**A wanted mean nearest-neighbour distance for CaGaN (P4/nmm), reached by changing the biaxial strain in the (001) plane**

At which biaxial strain in the (001) plane does the mean nearest-neighbour distance of CaGaN (P4/nmm) come to 2.029 Å? The tolerance is 0.001 Å. Runs are done with PBEsol in VASP 6.6.1. Calculations can be done for -1.6, -0.8, 0, +0.8 and +1.6 % and for no other settings.

The first run is at +0.8 %. It gives 2.023 Å. The value lies below the target. A second run at +1.6 % should show the direction. It gives 2.018 Å.

The last two points on a straight line give about -0.16 % for the target. The run goes to 0 %, the nearest option, and gives 2.027 Å. Not far enough yet. Going on to -0.8 % gives 2.032 Å. Result: no available setting fits. The target of 2.029 Å falls between -0.8 % and 0 %. Neither result is within the tolerance. Best result: 0 %, with 2.027 Å. A straight line between the two would hit the target near -0.32 %.